### Adjusting the biaxial strain in the (10-10) plane to reach a target density in TaCuN2 (R-3m)

Here we search for the biaxial strain in the (10-10) plane that gives TaCuN2 (R-3m) a density of 9.077 g/cm³, to within 0.020 g/cm³. The calculations are done with PET-OMAD-S, using UPET 0.3.1. Only the following settings are open to us for calculations: -1.6, -0.8, 0, +0.8 and +1.6 %. Any answer must come from one of these.

We begin at 0 %. This first run gives 9.269 g/cm³. The value so far is too high. We know that stretching a crystal usually lowers its density, so the next setting should lie on the side this points to. We try +0.8 %, which gives 9.176 g/cm³. A linear estimate from the last two runs puts the target at about +1.65 %. The nearest setting we can use is +1.6 %, which gives 9.084 g/cm³. This is close enough to the target of 9.077 g/cm³, so the search ends after three runs.